Using VASP and PBE, we sought the biaxial strain in the (001) plane at which the in-plane stress of Ti2CoSi (F-43m) comes to -4.90 GPa, with a tolerance of 0.50 GPa. No setting other than -2, -1, +1 and +2 % can be run.

At +1 %, the starting value is 2.25 GPa. Because more stretching needs more tensile stress, a result that is too high points to -1 %. That run gives -2.31 GPa. A straight line through the last two runs reaches the target near -2.1 %. The nearest available setting, -2 %, gives -4.59 GPa. The target, -4.90 GPa, is met within tolerance, and the search ends.